### Searching over the share of Mg replaced by Zn for a chosen entropy at 298 K of MgF2 (rutile)

Here the goal is an entropy at 298 K of 18.77 J/(K·mol of atoms) for MgF2 (rutile), within 0.30 J/(K·mol of atoms), and the setting to vary is share of Mg replaced by Zn. All runs use PBEsol in VASP 6.6.1. Runs were only possible at 0, 25, 50, 75 and 100 %, so the answer is limited to those points.

I began at 25 % and got 20.48 J/(K·mol of atoms).

Since the value is too high and a single point gives no direction, I tried 0 % next, which gives 18.92 J/(K·mol of atoms). Close enough: the result is within tolerance, and two runs were needed in total.